The task is to find the thickness of a film with (10-10) faces at which AlCu (R-3m) has a density of states near the Fermi level of 0.384 states/eV per atom, within 0.008 states/eV per atom, using PBE in FLEUR MaX-R8.1. The crystal structures were relaxed with PBEsol beforehand. Calculations are available only at the following settings: 4, 4.8, 5.6 and 6.4 Å.

The run at 4 Å comes first and gives 0.475 states/eV per atom.

A value that is too high at an extreme setting leaves one direction open. The search moves to 4.8 Å, which gives 0.470 states/eV per atom.

The change was in the right direction but too small. Going on to 5.6 Å gives 0.383 states/eV per atom.

The value falls inside the tolerance around the target, 0.384 states/eV per atom, and the search ends.